For K2ZrZnO4 (F-43m), the task is to tune the pressure until the minimum direct gap is 2.241 eV to within 0.020 eV. The calculations were done with PBE in VASP. Runs are limited to 0, 1.5, 3 and 6 GPa, and no other settings are available.

At 0 GPa, the first calculation comes out at 2.077 eV. That first value was too low, and because it came from the setting at the edge of the range, there's just one direction left to try. 1.5 GPa came next and gave 2.132 eV. The value moved towards the target without reaching it, so 3 GPa, further along, is next. It comes out at 2.182 eV. From the last two runs, a linear estimate gives about 4.8 GPa. The next run is at 6 GPa, the closest setting available, and it gives 2.275 eV. The target of 2.241 eV falls between the results for 3 GPa and 6 GPa, two neighbouring settings, yet neither one is close enough. 6 GPa comes nearest at 2.275 eV. Interpolating linearly between them puts the target at roughly 4.9 GPa.

Here are all the runs described above, in the order I ran them:

```
pressure (GPa)  minimum direct gap (eV)
0                                 2.077
1.5                               2.132
3                                 2.182
6                                 2.275
```